The aim of this series of runs is to find the pressure at which the band gap of KTi2BiO6 (P4/mmm) reaches 2.36 eV, within 0.01 eV. Each run is an r2SCAN calculation in VASP 6.6.1. Runs can be carried out at 0, 2.5, 5 and 10 GPa and at no other settings.

The initial run is made at 0 GPa and gives 2.22 eV. The search began at one end of the settings, where the result turned out too low. Only one direction was left open after that, and the following run, at 5 GPa, gave 2.29 eV. A straight line through the last two runs reaches the target at about 10.0 GPa. The nearest available setting is 10 GPa, and the run there gives 2.36 eV. As this lies within the tolerance of the target, the search ended at this point.